We look for the share of W replaced by Fe that brings the mean nearest-neighbour distance of W (bcc) to 2.74 Å, with a tolerance of 0.02 Å, using PBEsol calculations in VASP. Calculations can only be run at the following settings: 0, 25, 50, 75 and 100 %.

A first run at 25 % yields 2.67 Å.

Since the value is too low and one run cannot indicate the direction, we try 0 % next. This gives 2.73 Å. This is within the tolerance, so the search stops here.